## A target band gap among crystals that contain indium

The target is a band gap of 0.925 eV, with a tolerance of 0.100 eV. We compute candidates from 10 crystals that contain indium one after the other, using LDA in SIESTA. We first relax all structures with r2SCAN and then run the calculations on them. The candidates and their known mean atomic mass are:

| candidate | mean atomic mass (u) |
|---|---|
| KNa2InF6 (Fm-3m) | 31 |
| Ga3InN4 (Cm) | 48 |
| YSc2InN4 (C2/m) | 44 |
| Al3In2As2P3 (R3m) | 55 |
| InSb (Pmna) | 118 |
| Y2GaInO6 (R3) | 46 |
| NaIn2AgSe4 (Pc) | 85 |
| Ga3In5Pd4 (P-43m) | 101 |
| InTe (Immm) | 121 |
| In4SbP3 (P-43m) | 84 |

Among crystals that contain indium, a higher mean atomic mass has mostly gone together with a smaller band gap in earlier results, and the search makes use of this.

The search opens with Y2GaInO6. Its band gap is 2.712 eV.

The result lies above the target. We move to a higher mean atomic mass and choose NaIn2AgSe4 (85 u), which yields 0.401 eV.

A straight line through the last two results puts the target at a mean atomic mass of about 76 u. Among the remaining candidates In4SbP3 comes nearest (84 u), and it gives 0.000 eV.

The rule of thumb fails for In4SbP3, so more than the mean atomic mass matters here. We go on with the search. To raise the result, we pick Al3In2As2P3, whose mean atomic mass is lower at 55 u. The calculation gives 0.879 eV.

For Al3In2As2P3 the value is 0.879 eV, close enough to 0.925 eV. The search takes four runs.